For WMo (Ama2), the density should come to 16.6 g/cm³, within 0.2 g/cm³, and the task is to find the share of Mo replaced by Ta that does this. Calculations are made with PET-OMat-S in UPET. Runs are possible only at the following settings: 0, 25, 50, 75 and 100 %.

The run at 0 % comes out at 14.3 g/cm³. The value from the first run, taken at an end of the range, was too low. The settings left to try all lie on the same side of it. Of these, 50 % is next, with a result of 15.9 g/cm³.

Linearly, the last two runs point to about 72 %. The run at 75 %, as close as the settings allow, gives 16.6 g/cm³. With 16.6 g/cm³ at 75 %, the target of 16.6 g/cm³ is met. The search used three runs.

The runs described so far are listed below in the order in which they were done.

| share replaced (%) | density (g/cm³) |
|---|---|
| 0 | 14.3 |
| 50 | 15.9 |
| 75 | 16.6 |